The question here is at which pressure the lattice parameter a of NiSi (Pnma) reaches 5.111 Å, within 0.004 Å. We answer it with r2SCAN calculations in VASP. The available settings are 0, 2, 4, 6 and 8 GPa, and no others can be run.

At 0 GPa, the first calculation gives 5.130 Å. We know that pressure usually shortens the lattice parameters. With the current value too high, that points toward 2 GPa, which comes out at 5.108 Å.

This is close enough to the target of 5.111 Å, which ends the search after two runs. Interpolated between the runs, exactly 5.111 Å falls at about 1.73 GPa.